Aim: to find the biaxial strain in the (0001) plane at which the mean nearest-neighbour distance of Mg4As2O9 (P-3c1) reaches 1.8928 Å, within 0.0010 Å. Method: PBE calculations in the unnamed code. Only the settings -3.6, -2.4, -1.2 and 0 % are available for the calculations.

Starting at 0 %, the calculation yields 1.9020 Å. At this stage the result is too high, and stretching a crystal usually moves its atoms apart. Setting −1.2 % is therefore run next. It gives 1.8923 Å. The result agrees with the target of 1.8928 Å to within the tolerance, so the search is complete after two runs. Interpolation between runs: exactly 1.8928 Å at about −1.14 %.